### Finding a crystal with a given band gap among crystals that contain arsenic

The aim of this search is to find which of 11 crystals that contain arsenic has a band gap of 6.105 eV, within 0.080 eV. The band gap is calculated with GLLB-SC in GPAW for one candidate at a time. The crystal structures were not relaxed with the method used for the properties but, in a preceding step, with PBEsol.

The known values of the mean atomic mass for the candidates are collected in the following table.

| candidate | structure | mean atomic mass (u) |
|---|---|---|
| AlGa3In2As6 | P31m | 76 |
| Ga5As3P2 | Imm2 | 64 |
| Al4Ga4AsP7 | P3m1 | 42 |
| CaMg2As2 | P-3m1 | 48 |
| SrAs2O6 | P-31m | 37 |
| Ga3SbAs2 | C2 | 80 |
| Al3Ga3As4P2 | P3m1 | 54 |
| TaAsO4 | Cmmm | 53 |
| Ga3As2P | Imm2 | 65 |
| AlGa2AsP2 | P3m1 | 51 |
| Al2BAs3 | Imm2 | 48 |

Earlier results suggest a useful rule for crystals that contain arsenic: where the mean atomic mass is higher, the band gap is mostly smaller. The search followed this rule in choosing candidates. As a starting point, TaAsO4 is calculated, giving a band gap of 1.901 eV. Since the result lies below the target, the next candidate should have a lower mean atomic mass. This is SrAs2O6, with 37 u, and its calculation gives 6.123 eV. This value meets the target within the tolerance, so this crystal is the one being looked for.